Crystals that contain carbon: looking for a chosen density of states near the Fermi level

We look for a crystal with a density of states near the Fermi level of 0.576 states/eV per atom, give or take 0.010 states/eV per atom, among 11 crystals that contain carbon. The density of states near the Fermi level is computed for one candidate after another, with rSCAN in Quantum ESPRESSO. All calculations start from structures relaxed with PBE.

The following table gives the known mean atomic mass of each candidate.

| candidate | mean atomic mass (u) |
|---|---|
| NbC (WC type) | 52.46 |
| TaC (P3m1) | 96.48 |
| SiC (WC type) | 20.05 |
| AlNi3C (Pm-3m) | 43.01 |
| YC2 (I4/mmm) | 37.64 |
| TaCr4CN4 (P3m1) | 45.70 |
| MoC2 (P6_222) | 39.99 |
| TaNb4CN4 (P3m1) | 62.06 |
| TiC (rock salt) | 29.94 |
| AgAuB4C4 (P2/m) | 39.61 |
| NbC (zinc blende) | 52.46 |

Earlier results for crystals that contain carbon show that those with a higher mean atomic mass mostly have a higher density of states near the Fermi level, which helps choose where to look next.

The first candidate is NbC (WC type), and its density of states near the Fermi level comes out as 0.794 states/eV per atom. Being too high, this points towards a lower mean atomic mass. The candidate TiC, with a mean atomic mass of 29.94 u, gives 0.129 states/eV per atom. The linear estimate from the last two results is a mean atomic mass of about 45.08 u. We take TaCr4CN4, at 45.70 u the nearest one left, and get 0.574 states/eV per atom. That matches the target of 0.576 states/eV per atom, and the search ends after three runs.